Finding a match for a given formation energy in crystals of four elements

Task: find which of 10 crystals of four elements has a formation energy of −2.1045 eV/atom, within 0.0900 eV/atom. The formation energy is calculated for one candidate at a time, with PBE in VASP. Candidates and their known mean atomic mass:

| candidate | mean atomic mass (u) |
|---|---|
| Cu3Au2PdSn2 (Pm) | 116.1 |
| SrCoNi4As3 (Cmcm) | 67.3 |
| Sr2AlBiO6 (P4/mmm) | 50.7 |
| AlIn4As3P2 (R3m) | 77.3 |
| Er2Mn5Fe6Co6 (R-3m) | 68.3 |
| Hf9In14Fe6Co (Fm-3m) | 120.3 |
| BaCaTi2O6 (P4/mmm) | 36.9 |
| Al4W4BiSb3 (Imm2) | 118.1 |
| Nb4Mo2C3N3 (P3m1) | 53.5 |
| BeGa2P2S (P-6m2) | 40.4 |

In earlier results for crystals of four elements, mean atomic mass and formation energy mostly rise together. A higher mean atomic mass points to a higher formation energy. The next candidate is picked on that basis. First candidate: Al4W4BiSb3. Its formation energy is 0.2130 eV/atom. Too high. Next is a crystal with a lower mean atomic mass: Sr2AlBiO6, at 50.7 u. It gives −2.1527 eV/atom. This crystal fits the target −2.1045 eV/atom. The search ends here, after two runs.